The question is which biaxial strain in the (0001) plane brings the strain normal to the plane of CuAgCl2 (P3m1) to −1.398 %, within 0.300 %. It is answered with GFN1-xTB in tblite 0.8.0. Values are available at -2.4, -1.2, +1.2 and +2.4 %. Other settings have no entries.

The first run, at −2.4 %, gives 2.576 %.

The value so far is too high. Since a crystal that is stretched in a plane usually gets thinner across it, the next run uses +1.2 %. It gives −1.263 %. That is within the tolerance. In total the search took two runs.